Matching a wanted elastic constant C11 within a set of crystals that contain hafnium

This brief records a search among 8 crystals that contain hafnium for an elastic constant C11 of 81 GPa (tolerance 10 GPa). Each candidate is calculated in turn with UPET 0.3.1 at the PET-OMat-S level. The mean nearest-neighbour distance of each candidate is known from earlier calculations and is listed below.

```
candidate            mean nearest-neighbour distance (Å)
Hf2Ti2CrC5 (R-3m)                                   2.19
ZrHf4N5 (R-3m)                                      2.26
HfSnS4 (P-4m2)                                      2.51
Hf2CoPd3Si4 (P-4m2)                                 2.46
HfCrWC3 (P3m1)                                      2.15
HfCoNiSi2 (P4/nmm)                                  2.37
BaSrHf2O6 (Fm-3m)                                   2.26
HfTa5C6 (P-3m1)                                     2.24
```

Among crystals that contain hafnium, a larger mean nearest-neighbour distance has in earlier results mostly gone together with a lower elastic constant C11. The search makes use of this tendency.

For the first candidate, Hf2CoPd3Si4, the elastic constant C11 comes out as 207 GPa. Being too high, the last result points to a larger mean nearest-neighbour distance. HfSnS4, with 2.51 Å, is calculated next and gives 84 GPa. This is the crystal that was sought, and the search ends here.